The target is a shortest interatomic distance of 3.113 Å for Mg (hcp), with a tolerance of 0.003 Å. We vary the isotropic strain and calculate each setting with PBE in the unnamed code. We can run the calculation at -2.5, -2, -1.5, -1, -0.5, 0, +0.5, +1.5, +2, +2.5 and +3 %, and at no other setting.

The search begins at 0 %, with a result of 3.187 Å. The result so far is too high, and stretching the lattice lengthens the bonds. On that basis the search continues with -2.5 %, which returns 3.107 Å. The target is now bracketed by -2.5 % and 0 %. A run at -1 %, in between, gives 3.155 Å. With the target between the values at -2.5 % and -1 %, we choose -1.5 % next and obtain 3.139 Å. Since the results at -2.5 % and -1.5 % bracket the target, the next run is at -2 %, between the two. This gives 3.123 Å. Between the neighbouring settings -2.5 % and -2 % the result crosses the target of 3.113 Å, but neither run is within the tolerance. We therefore report the closer one, -2.5 %, with 3.107 Å. A straight line through the two results suggests the target lies at about -2.31 %.